# Adjusting the biaxial strain in the (001) plane to reach a set in-plane stress in LaLuAl2O6 (I-42m)

We sought the biaxial strain in the (001) plane at which the in-plane stress of LaLuAl2O6 (I-42m) reaches −2.536 GPa to within 0.600 GPa, using SevenNet-l3i5 calculations in SevenNet. Runs are available at -2, -1, +1 and +2 % and at no other settings.

We began at +1 %, which yielded 2.717 GPa.

The next setting, −1 %, was selected on physical grounds: the value so far was too high, and more stretching needs more tensile stress. This run gave −2.897 GPa.

With this value inside the tolerance, the search was concluded.